### Picking one of the crystals that contain oxygen to match a volume per atom

Calculations with LDA in ABINIT 10.8.3, done one candidate at a time, were used to find which of 16 crystals that contain oxygen has a volume per atom of 9.239 Å³, within 0.200 Å³. The mean atomic mass of each candidate is already known:

| candidate | structure | mean atomic mass (u) |
|---|---|---|
| PbTiO3 | P4mm | 61 |
| Al3GaO6 | R3 | 25 |
| BiPO4 | I4_1/a | 51 |
| GeSnO4 | Cmmm | 43 |
| NaTaO3 | P4/mbm | 50 |
| MgZnO2 | R3m | 30 |
| SiO2 | rutile | 20 |
| Al3InO6 | R3 | 29 |
| Hf3TiO8 | Pmm2 | 59 |
| NaCoO2 | R-3m | 28 |
| CaSnO3 | P4mm | 41 |
| Ca3SnO | Pm-3m | 51 |
| Ba2CdWO6 | Fm-3m | 67 |
| YAl2InO6 | R32 | 35 |
| MgCdGe2O6 | R3 | 38 |
| BPO4 | P3_121 | 18 |

The choice is guided by earlier results for crystals that contain oxygen, where a higher mean atomic mass mostly came with a larger volume per atom.

First candidate: MgCdGe2O6, with a volume per atom of 10.186 Å³.

Above target, so the next candidate has a lower mean atomic mass: YAl2InO6 at 35 u. It gives 9.662 Å³.

A linear estimate through the last two runs gives about 33 u in mean atomic mass. The closest candidate not yet run is MgZnO2, at 30 u. It gives 11.379 Å³.

For MgZnO2 the value moved away from the target. The tendency with mean atomic mass does not hold here. Since the value is too high, a lower mean atomic mass is needed. BPO4, with 18 u, gives 9.288 Å³.

This crystal meets the target within the tolerance. Total: four runs.